For Li2TiF6 (P4_2/mnm), the band gap depends on thickness of a film with (001) faces. Which value gives 4.615 eV, within 0.006 eV? PBE calculations in CP2K decide. All structures come from an earlier relaxation with r2SCAN. For this search, the available settings are 4.5, 9.1, 13.6 and 18.1 Å. Values in between cannot be calculated.

Run one is at 4.5 Å. It yields 4.693 eV.

Because the first run sat at the end of the range and came out too high, only one side can be searched. 13.6 Å is tried next. It yields 4.582 eV.

The target lies between the results at 4.5 Å and 13.6 Å. So 9.1 Å, between the two, comes next. It gives 4.616 eV.

This is within the tolerance. The search ends.